# Searching among films with (100) faces for a crystal with a chosen ionisation energy

This search looks among 10 films with (100) faces for an ionisation energy of 5.151 eV within 0.070 eV. Each candidate is calculated in turn with r2SCAN in the unnamed plane-wave code. All structures come from an earlier relaxation with PBE. From earlier calculations, band gap is already known for each candidate:

```
candidate       crystal structure              film  band gap (eV)
TiWO5(100)                 Pmn2_1             5.7 Å            2.2
Ge4Sn(100)                   C2/m  12.1 Å, H-capped            0.6
TiNbO4(100)               P-42_1m             9.5 Å            0.3
Sr4As2O(100)               I4/mmm             9.7 Å            0.7
GaIn2As2N(100)               Imm2             5.9 Å            0.9
In5AsN4(100)                 Imm2             7.3 Å            0.6
VO2(100)                     C2/m             5.7 Å            0.4
SrCaTi2O6(100)              I-42m             8.2 Å            2.8
AlIn2As2N(100)               Imm2             5.8 Å            0.3
CuAsS(100)                   Pnma             5.7 Å            0.3
```

Guiding the choice is a rule from earlier results for films with (100) faces: a larger band gap mostly comes with a higher ionisation energy. For the first candidate, TiWO5(100), the ionisation energy comes out at 7.423 eV. Too high. Next is Ge4Sn(100), whose band gap of 0.6 eV is smaller, with a result of 4.591 eV. From the last two results, a straight line points to a band gap of about 0.9 eV. Closest to that is GaIn2As2N(100), with 0.9 eV, which gives 5.095 eV. This crystal is the one that was looked for, and the search ends here.